Target: a volume per atom of 16.816 Å³ within 0.700 Å³, among 11 crystals that contain gallium. Each candidate is calculated in turn with PET-OMat-S in UPET.

Already known mean atomic mass per candidate:

<table>
<tr><th>candidate</th><th>mean atomic mass (u)</th></tr>
<tr><td>AlGa3Sb4 (Cc)</td><td>90.40</td></tr>
<tr><td>Ti3Ga (Fm-3m)</td><td>53.33</td></tr>
<tr><td>Al2GaN3 (Cmcm)</td><td>27.62</td></tr>
<tr><td>Nb3Cr3Ga2 (R32)</td><td>71.77</td></tr>
<tr><td>AlGa2B3N6 (P3m1)</td><td>23.57</td></tr>
<tr><td>GaIn2Sb2N (P3m1)</td><td>92.81</td></tr>
<tr><td>AlGa5N6 (R3)</td><td>38.30</td></tr>
<tr><td>CsGa3 (I-4m2)</td><td>85.52</td></tr>
<tr><td>AlGa7N8 (P3m1)</td><td>39.19</td></tr>
<tr><td>AlGaIn2P4 (I-4)</td><td>56.28</td></tr>
<tr><td>Li2AlGaSe4 (Pc)</td><td>53.31</td></tr>
</table>

For crystals that contain gallium, earlier results link a higher mean atomic mass mostly to a larger volume per atom. The choice of candidates follows this.

For CsGa3, the first candidate, volume per atom is 27.209 Å³. The value is above the target, so the next candidate has a lower mean atomic mass. This is Ti3Ga (53.33 u), which gives 16.451 Å³. Close enough to 16.816 Å³, so this is the crystal sought.